# The density of crystals of space group I-4m2: finding a match to a target

The target is a density of 5.11 g/cm³, within 0.10 g/cm³, among 8 crystals of space group I-4m2. Each candidate is calculated separately with PBEsol in VASP.

The table lists the known mean atomic mass of every candidate.

| candidate | mean atomic mass (u) |
|---|---|
| YV2BiO8 | 44.0 |
| ZrSi2C3 | 30.6 |
| CdHg4Se5 | 131.0 |
| Al2GaSbAs2 | 65.9 |
| GaIn2Sb2N | 92.8 |
| B3SbP2 | 36.0 |
| YGa2InN4 | 49.9 |
| CaCoNiSb2 | 80.2 |

For crystals of space group I-4m2, earlier results link a higher mean atomic mass to a higher density in most cases, which guides the choice of candidate.

1. First comes B3SbP2, which gives 4.44 g/cm³.
2. The value is too low, so YGa2InN4 is tried next for its higher mean atomic mass of 49.9 u. It gives 7.11 g/cm³.
3. A straight line through the last two results puts the target at a mean atomic mass of about 39.5 u. Of the crystals left, YV2BiO8 comes nearest (44.0 u), and it gives 5.33 g/cm³.

No untried candidate has a mean atomic mass between 36.0 u and 44.0 u, the range indicated by the results and the search rule. The search therefore ends without a hit. Of the crystals tried, YV2BiO8 came closest, at 5.33 g/cm³.